Matching a target volume per atom across crystals of four elements

This page follows a search among 8 crystals of four elements for a volume per atom of 29.2 Å³, within 0.7 Å³. Each candidate gets its own revPBE+D3 calculation in GPAW. Below, each candidate comes with its known mean atomic mass.

```
candidate,mean atomic mass (u)
AlInAsP (R3m),61.92
GaInSbP (R3m),84.32
CsKTeCl6 (F-43m),56.92
RbKIBr (P4/mmm),82.84
InBAsP (R3m),57.88
MgZnCdO3 (P3m1),41.68
Mg2SiGeO6 (R3),24.53
BiSbTeSe2 (R3m),123.26
```

We choose candidates using a trend from earlier results for crystals of four elements: where the mean atomic mass is higher, the volume per atom is mostly larger. We start with GaInSbP, which gives 27.5 Å³. The result is too low. Next comes BiSbTeSe2, whose mean atomic mass is higher at 123.26 u, and it yields 29.5 Å³. So this crystal is the one we look for, found after two runs.